I looked for a crystal among 8 crystals that contain aluminium whose formation energy is -2.353 eV/atom, allowing 0.100 eV/atom either way, using MACE-MPA-0 in MACE on one candidate at a time. Below is the mean nearest-neighbour distance of each candidate, taken from earlier calculations.

| candidate | structure | mean nearest-neighbour distance (Å) |
|---|---|---|
| AlGa3InAs4N | Cm | 2.307 |
| Al5In | C2/m | 2.868 |
| ScAlSb2O6 | R3m | 1.976 |
| AlIn3 | Cu3Au type | 3.264 |
| MgAl4 | I4/mmm | 2.860 |
| Al3InAs4 | P-43m | 2.507 |
| La2ScAlO6 | P4/mmm | 2.086 |
| AlNi12SiGe2 | I4/mmm | 2.491 |

I rely on a trend seen in earlier results for crystals that contain aluminium: those with a larger mean nearest-neighbour distance mostly have a higher formation energy.

For Al3InAs4, the first candidate, I get -0.411 eV/atom. Too high, so I move to a smaller mean nearest-neighbour distance and pick ScAlSb2O6 (1.976 Å). The result is -2.364 eV/atom. So this is the one, found after two runs.